An elastic constant C11 of 200.52 GPa, within 9.00 GPa, is sought among 13 crystals that contain oxygen. The elastic constant C11 of each candidate is obtained separately from a PBEsol calculation in the unnamed plane-wave code.

Earlier calculations have already provided the volume per atom of every candidate, summarised in the table that follows.

| candidate | structure | volume per atom (Å³) |
|---|---|---|
| IrO2 | rutile | 10.509 |
| Ba2GaOsO6 | Fm-3m | 12.614 |
| Y2O3 | P-4m2 | 15.321 |
| MgCu3O4 | P4/mmm | 9.178 |
| Y6Al2O | Fm-3m | 23.468 |
| Ti4O | Pm-3m | 13.866 |
| MgZn4O5 | I-4 | 11.784 |
| VO2 | rutile | 9.610 |
| Ba2NbAlO6 | P4/mmm | 12.680 |
| GaCuO2 | R-3m | 10.896 |
| Ba4Zr3SnO12 | P4/mmm | 14.465 |
| HfO2 | I4/m | 14.035 |
| GeO2 | I-42d | 16.098 |

Among crystals that contain oxygen, a larger volume per atom has generally gone together with a lower elastic constant C11 in earlier results, which helps to decide which candidate to try. The search opens with Y6Al2O, for which the result is 115.07 GPa. Since the result lies below the target, the next candidate should have a smaller volume per atom. The crystal GeO2, with 16.098 Å³, gives 59.35 GPa. For GeO2 the result departed from the target against expectation, showing that the volume per atom is only part of the picture. The search carries on from here. As the result is too low, the search moves to a smaller volume per atom and takes VO2 (9.610 Å³), which comes out at 328.46 GPa. The last two results, taken on a straight line, point to a volume per atom of about 12.695 Å³, so Ba2NbAlO6 is chosen, whose volume per atom of 12.680 Å³ is closest among those left. It gives 323.92 GPa. That is too high, so a crystal with a larger volume per atom is chosen next: Y2O3, whose volume per atom is 15.321 Å³. It gives 196.85 GPa. The value is close enough to the target of 200.52 GPa, so the search ends with this crystal.